Determination of the pressure that yields a prescribed density in PbS (rock salt)

For PbS (rock salt), the pressure giving a density of 7.63 g/cm³ within 0.03 g/cm³ is searched for, using r2SCAN as implemented in VASP. The settings considered here are restricted to 0, 1.5, 3 and 4.5 GPa.

Starting at 4.5 GPa, the calculation gives 7.97 g/cm³. It is known that pressure raises the density. With the current value too high, the calculation was therefore repeated at 3 GPa, which yielded 7.81 g/cm³. A straight line through the last two runs reaches the target at about 1.3 GPa. The nearest available setting, 1.5 GPa, gives 7.63 g/cm³. With this value, the target of 7.63 g/cm³ is met within the tolerance, so the search was ended after three runs.

The following table gathers every run reported here, in order of execution.

| pressure (GPa) | density (g/cm³) |
|---|---|
| 4.5 | 7.97 |
| 3 | 7.81 |
| 1.5 | 7.63 |